This search goes through 12 crystals that contain scandium looking for a band gap of 1.35 eV (tolerance 0.20 eV). Each candidate is calculated on its own, using HSE06 in VASP 6.6.1. The structures used here were relaxed with PBE+D3(BJ) first. The candidates with their known mean atomic mass:

\begin{tabular}{lrr}
\hline
candidate & structure & mean atomic mass (u) \\
\hline
ScBiSb2Te6 & Pm & 126 \\
ScInO3 & P3m1 & 42 \\
ScNbCl8 & P2 & 42 \\
ScI3 & P-31m & 106 \\
Sc2InBiTe6 & Pm & 118 \\
ScAlCl6 & R3 & 36 \\
ScB5N6 & R32 & 15 \\
ScSbTe2S & R3m & 91 \\
ScGaCl6 & R3 & 41 \\
YScCl6 & R3 & 43 \\
Sc2Te3 & R-3m & 95 \\
ScGaO3 & P3m1 & 33 \\
\hline
\end{tabular}

Among crystals that contain scandium, a higher mean atomic mass mostly goes with a smaller band gap in earlier results. We use that to guide the choice.

First candidate: YScCl6, with a band gap of 5.50 eV.

Too high, so we chose ScBiSb2Te6, with a higher mean atomic mass of 126 u. It gives 0.78 eV.

The linear estimate points to a mean atomic mass of about 116 u. Closest among the rest is Sc2InBiTe6, with 118 u. Result: 0.32 eV.

That went the wrong way for Sc2InBiTe6. Mean atomic mass clearly isn't the whole story, but the search goes on. To bring the value up, we move to Sc2Te3, which has a lower mean atomic mass (95 u). Its result is 0.82 eV.

That falls short. Trying a lower mean atomic mass with ScSbTe2S (91 u) gives 1.25 eV.

That settles it: this is the crystal we were looking for.